Finding a crystal with a chosen defect formation energy among barium vacancies

We search 15 barium vacancies for a defect formation energy of 5.8 eV. The tolerance is 0.3 eV. Candidates are calculated one at a time with PET-OMat-S in UPET 0.3.1.

Earlier calculations give the outward shift of the neighbours of each candidate. The table lists these values.

| candidate | crystal structure | defect | mean outward shift of neighbours (Å) |
|---|---|---|---|
| BaRuO3 | P6_3/mmc | Ba vacancy (site 1 of 2), cell of 39 atoms | 0.0 |
| Ba3Sr3GaBiO2 | P-4m2 | Ba vacancy (14-fold site), cell of 29 atoms | 0.0 |
| BaTaO3 | cubic perovskite | Ba vacancy, cell of 34 atoms | 0.0 |
| BaTiAg2S4 | I222 | Ba vacancy, cell of 31 atoms | 0.1 |
| BaBr2 | Pnma | Ba vacancy, cell of 23 atoms | -0.1 |
| Ba2LaTaCu2O8 | P4/mmm | Ba vacancy, cell of 27 atoms | 0.1 |
| Ba3Hf2SnO9 | P-3m1 | Ba vacancy (site 2 of 2), cell of 29 atoms | 0.0 |
| BaSrTi2O6 | P4mm | Ba vacancy, cell of 39 atoms | 0.0 |
| BaPd2BiSb | Pmm2 | Ba vacancy (next to 6 Bi, 9 Pd and 3 Sb), cell of 29 atoms | 0.0 |
| BaCaGe2O6 | P4/mmm | Ba vacancy, cell of 39 atoms | 0.1 |
| BaS | rock salt | Ba vacancy, cell of 31 atoms | 0.2 |
| Ba3Ca | P6_3/mmc | Ba vacancy, cell of 23 atoms | 0.0 |
| Ba2ZrSnO6 | I4/m | Ba vacancy, cell of 29 atoms | 0.1 |
| Ba3CaCl4F4 | I4mm | Ba vacancy (site 1 of 2), cell of 23 atoms | 0.4 |
| BaSi2 | P6/mmm | Ba vacancy, cell of 35 atoms | 0.0 |

Earlier results on barium vacancies help here. Where the outward shift of the neighbours is larger, the defect formation energy is mostly higher. The next candidate is chosen on this basis.

Starting with the Ba vacancy in Ba3Sr3GaBiO2, we obtain 0.4 eV. Too low. The next choice is the Ba vacancy in BaS, whose outward shift of the neighbours is larger, at 0.2 Å. Its result is 6.6 eV. The result is too high. The Ba vacancy in BaTiAg2S4 has a smaller outward shift of the neighbours, namely 0.1 Å. It comes out at 5.8 eV. The target was 5.8 eV. This crystal meets it, so the search stops here.